Finding the strain along [0001] under uniaxial stress at which TaCr3CN3 (P3m1) reaches a target maximum zone-centre phonon frequency without LO shift

The aim was to find the strain along [0001] under uniaxial stress that brings the maximum zone-centre phonon frequency without LO shift of TaCr3CN3 (P3m1) to 705.8 cm⁻¹, within a tolerance of 1.0 cm⁻¹, on the basis of PET-MAD-S 1.6 calculations carried out in UPET. Runs can be carried out only at -1.6, -0.8, 0, +0.8 and +1.6 %, with no intermediate settings.

The search starts at 0 % with a result of 721.2 cm⁻¹.

This is too high, and since a single run does not show which direction to take, a second run was made at +1.6 %, giving 705.6 cm⁻¹.

The result lies close enough to 705.8 cm⁻¹ to fall within the tolerance, and no further runs are needed.

Interpolation between the runs places the setting for exactly 705.8 cm⁻¹ at roughly +1.579 %.